Using rev-vdW-DF2 in CP2K 2026.2, the share of Te replaced by Se was adjusted from run to run to bring the volume per atom of LiZnPTe4 (I-4) to 26.4 Å³, within 0.3 Å³. The available settings are limited to 0, 50, 75 and 100 %.

The first run, at 50 %, gives 28.1 Å³. This is too high, and a single run does not show which direction to take, so a second run is made at 75 %. It gives 26.4 Å³. The result falls within the tolerance, which completes the search.